The task is to find, among 9 crystals of two elements, one whose density equals 4.524 g/cm³ to within 0.400 g/cm³. Candidates are calculated one after another with PBE, using VASP 6.6.1. The table below gives the known mean atomic mass of every candidate.

```
candidate     structure  mean atomic mass (u)
YB3          Cu3Au type                 30.33
BeS              P4_322                 20.54
W2I              P6/mmm                164.86
Cd2S             P4/mmm                 85.63
KAg3         Cu3Au type                 90.68
IrC              P4/nmm                102.12
Ru3P         Cu3Au type                 83.55
YZr2           P4_2/nmc                 90.45
Ni2O       antifluorite                 44.46
```

In crystals of two elements, as earlier calculations show, a higher mean atomic mass mostly coincides with a higher density. The search takes this tendency as its guide.

Calculated first, Ni2O has a density of 6.874 g/cm³.

Since the value is too high, the next candidate should have a lower mean atomic mass. BeS, with 20.54 u, gives 2.325 g/cm³.

Linear estimation gives a mean atomic mass of about 32.10 u for the target. Among the candidates left, YB3 lies nearest at 30.33 u, and its result is 4.357 g/cm³.

That matches the target of 4.524 g/cm³, so this crystal is the one being looked for.